# Selection of a crystal by Debye temperature from crystals of space group P4/mmm

Which of 10 crystals of space group P4/mmm has a Debye temperature of 515.75 K, within 10.00 K? The Debye temperature is calculated with MACE-MPA-0 in MACE 0.3.16, one candidate at a time. Known values of the volume per atom, from previous calculations, for all candidates:

```
candidate   volume per atom (Å³)
Y3Zn2Pd                   22.516
AcLa                      41.064
Ba2SrBiP                  40.355
Sr2ZrNbO6                 14.193
Sr2Hf3PbO9                14.252
La2ScAlO6                 12.290
SrCaNb2O6                 13.365
KHf2BiO6                  14.070
Ti2AlCu                   15.127
ZrHfSiC                   16.227
```

Previous results on crystals of space group P4/mmm indicate that the Debye temperature is mostly lower when the volume per atom is larger. This trend directs the search.

The search starts with ZrHfSiC, which gives 454.22 K.

Too low. A crystal with a smaller volume per atom is chosen, La2ScAlO6 (12.290 Å³), and gives 591.27 K.

A straight line through the two latest results gives a volume per atom of about 14.459 Å³. Sr2Hf3PbO9 comes nearest with 14.252 Å³, and its result is 458.60 K.

The last two results define a straight line that reaches the target at a volume per atom of about 13.407 Å³. The next candidate, SrCaNb2O6 (13.365 Å³), gives 515.35 K.

This crystal is the one sought, and the search stops after four runs.